Using M11 in VASP, we calculate the minimum direct gap of 8 crystals of two elements one by one until one reaches 14.3 eV, within 0.3 eV. Before these calculations, the structures had been relaxed with another method, r2SCAN+D3(BJ).

The following table gives the known mean atomic mass of every candidate.

```
candidate,mean atomic mass (u)
BeSe (NiAs type),43.99
BeSe (P-3m1),43.99
SiF4 (C2/c),20.82
BeSe (wurtzite),43.99
SnF4 (C2/c),38.94
CF4 (C2/c),17.60
GeF4 (C2/c),29.72
BeSe (zinc blende),43.99
```

Earlier data on crystals of two elements show a tendency that helps here. Those with a higher mean atomic mass mostly have a smaller minimum direct gap, and the next candidate is chosen accordingly. The first calculation, for CF4, gives a minimum direct gap of 17.5 eV. Since the result lies above the target, we turn to a crystal with a higher mean atomic mass. This is GeF4, at 29.72 u, and it gives 14.1 eV. The search ends with this crystal, after two runs.